To find which of 11 crystals of space group R32 reaches a mean nearest-neighbour distance of 2.118 Å, to within 0.010 Å, the candidates go through PBEsol calculations in Quantum ESPRESSO 7.5 one at a time. The mean atomic masses of all candidates are known from the start:

\begin{tabular}{lr}
\hline
candidate & mean atomic mass (u) \\
\hline
Na2NbPO6 & 27 \\
SrZrFe2O6 & 39 \\
Na2NbNO6 & 25 \\
PtRh5B6 & 65 \\
AlGaO3 & 29 \\
BaTiAl2O6 & 34 \\
SrAl2B2Se7 & 60 \\
KLiNb2O6 & 33 \\
Na2NbAsO6 & 31 \\
Mo3P2C & 60 \\
KLiTa2O6 & 50 \\
\hline
\end{tabular}

A pattern from earlier results for crystals of space group R32 helps here: those whose mean atomic mass is higher mostly have a mean nearest-neighbour distance that is larger.

First up is SrZrFe2O6, which gives 1.985 Å.

The result is too low. Aiming higher, we pick a candidate with a higher mean atomic mass, namely KLiTa2O6 with 50 u, and obtain 2.072 Å.

That is too low, so the next candidate should have a higher mean atomic mass: SrAl2B2Se7, at 60 u. It gives 2.122 Å.

That matches the target of 2.118 Å within the tolerance, so the search ends with this crystal.